# Worked problem: a target change in volume per atom among point defects in crystals that contain phosphorus

The task is to find, among 11 point defects in crystals that contain phosphorus, one with a change in volume per atom of 0.544 % within 0.100 %. Each candidate is calculated in turn with PET-OMAD-S+D3(BJ) in UPET.

From earlier calculations, the candidates have the distances to the site's neighbours shown in the table.

```
candidate      crystal structure                                                                 defect  mean distance to neighbours (Å)
AlGa3P4                    P-42m                      16.7% Si, +2.4% biaxial strain in the (001) plane                           2.3070
Ga3As2P                     P3m1                                              S-doped, cell of 24 atoms                           2.4497
Al4AsP3                      R3m                                             Te-doped, cell of 32 atoms                           2.6156
GaP                     wurtzite  Si-doped, −0.75% biaxial strain in the (0001) plane, cell of 36 atoms                           2.2690
In5As4P                      R3m                                             Sn-doped, cell of 30 atoms                           2.6086
GaAlP2                      P3m1                                                               2.78% Se                           2.4888
Al7GaAs4P4                  Pmm2                                                                 25% Ge                           2.4294
MgGeP2                     I-42d                                             Bi-doped, cell of 32 atoms                           2.6023
In2AsP                        Pm                                             Si-doped, cell of 24 atoms                           2.3359
Al3Ga2InAs3P3                 Cm                                              S-doped, cell of 36 atoms                           2.4733
TaNb2P3                       C2                                                                 25% Mo                           2.4636
```

Since earlier results for point defects in crystals that contain phosphorus mostly pair a larger distance to the site's neighbours with a larger change in volume per atom, this trend directs the search.

For Si-doped In2AsP, the first candidate, the calculation gives −2.331 %. Since the value is too low, the search moves to a larger distance to the site's neighbours. The choice is Bi-doped MgGeP2 (2.6023 Å), which gives 2.431 %. A straight line through the last two results puts the target at a distance to the site's neighbours of about 2.4967 Å. Of the crystals left, GaAlP2 with 2.78% Se comes nearest (2.4888 Å) and gives 0.317 %. Final answer: not found. The search aimed at 0.544 % and was guided by a rule which, with the results in hand, puts the required distance to the site's neighbours between 2.4888 Å and 2.6023 Å. Every untried candidate lies outside this range. Over the three runs, the closest result was 0.317 %, for GaAlP2 with 2.78% Se.